### ZnGeN2 (Pna2_1): thickness of a film with (100) faces required for a target ionisation energy

For ZnGeN2 (Pna2_1), the aim is an ionisation energy of 5.347 eV, within 0.010 eV, by adjusting the thickness of a film with (100) faces. Each run is calculated with revPBE+D3(BJ) in CP2K 2026.2. The calculations start from structures relaxed earlier with PBEsol. Runs could be performed at 5.4, 8.2, 10.9 and 13.6 Å and at no other settings.

The search starts at 10.9 Å, which gives 5.372 eV. With the value too high and only one run so far, a second run at 5.4 Å is needed. It yields 5.586 eV. The step moved away from the target. On the other side, at 13.6 Å, the result is 5.342 eV. This lies within the tolerance, and the search ends after three runs.